## Searching crystals of three elements for a target minimum direct gap

One at a time, 11 crystals of three elements are calculated with r2SCANh in VASP until one shows a minimum direct gap of 7.13 eV, within 0.30 eV. All structures had first been relaxed with HSE06.

The table below lists the mean atomic mass, already known, for each candidate.

| candidate | structure | mean atomic mass (u) |
|---|---|---|
| ScAuSe2 | R-3m | 100 |
| Ba2SnO4 | I4/mmm | 65 |
| MgBe2As2 | P-3m1 | 38 |
| Ga3Sb2As5 | Imm2 | 83 |
| Ga3In2As5 | Imm2 | 81 |
| BaSnF6 | R-3m | 46 |
| MgPbP2 | I-42d | 73 |
| BaGeF6 | R-3m | 40 |
| KNbO3 | P4mm | 36 |
| BaSiF6 | R-3m | 35 |
| GaInS2 | R3m | 62 |

Among crystals of three elements, a higher mean atomic mass has mostly gone with a smaller minimum direct gap in earlier results, and this guides the search.

First comes BaSiF6, with a minimum direct gap of 9.75 eV.

With the result above the target, BaSnF6 is chosen for its higher mean atomic mass of 46 u. It gives 7.16 eV.

Since this is within the tolerance of the target value, this crystal is the one that was looked for, found after two runs.